Adjustment of pressure to meet a volume per atom specification for Ti2Al12WMo (I4/mmm)

Question: at which pressure does the volume per atom of Ti2Al12WMo (I4/mmm) reach 14.45 Å³, within 0.05 Å³? Calculations with PET-MAD-S 1.6 in UPET 0.3.1 are used to answer it. Runs are available only at 0, 3, 6 and 9 GPa.

At 9 GPa, the starting point, the result is 14.14 Å³.

The value so far is too low. Since pressure lowers the volume per atom, the next run moves to 6 GPa, which gives 14.42 Å³.

That is within tolerance of the target, so the search stops here.